## Screening crystals that contain tin for a target minimum direct gap

The target is a minimum direct gap of 2.9 eV, within 0.1 eV, among 15 crystals that contain tin. The minimum direct gap is obtained for one candidate at a time from HSE06 calculations in VASP 6.6.1.

Values of the volume per atom, known from earlier calculations, are tabulated below for all candidates.

\begin{tabular}{lrr}
\hline
candidate & structure & volume per atom (Å³) \\
\hline
Sn2PbTe3 & P-3m1 & 32.88 \\
Li2SnN2 & P-3m1 & 9.88 \\
Li2CdSnS4 & I-42m & 22.71 \\
TiPdSn & half-Heusler & 19.32 \\
SnPb5Te6 & C2/m & 34.16 \\
CaSn2PbO6 & P4/mmm & 13.24 \\
ZrPdSn & half-Heusler & 21.23 \\
MgSnAsP & I2\_12\_12\_1 & 26.16 \\
MgHgSn2As4 & I-4 & 27.95 \\
GeSnO3 & cubic perovskite & 12.83 \\
SnS & Cmcm & 24.47 \\
SiSn & zinc blende & 27.06 \\
SiSnPb2P4 & I-4 & 24.80 \\
BaScNbSnO6 & R3m & 13.87 \\
CdCu2SnS4 & I-42m & 21.57 \\
\hline
\end{tabular}

Within crystals that contain tin, earlier results show a smaller minimum direct gap mostly accompanying a larger volume per atom, which guides the selection.

The search begins with Li2SnN2, which gives 3.6 eV.

The result lies above the target. Moving to a larger volume per atom, the next candidate is BaScNbSnO6, at 13.87 Å³, and it gives 3.3 eV.

A straight line through the last two results puts the target at a volume per atom of about 19.19 Å³. TiPdSn comes nearest among those left, at 19.32 Å³. It gives 1.7 eV.

The search ends here without a match. Taken together with the guiding rule, the results so far place the volume per atom of the wanted crystal between 13.87 Å³ and 19.32 Å³, yet none of the untried candidates falls in this interval. The closest result, obtained after three runs, was that of BaScNbSnO6, at 3.3 eV.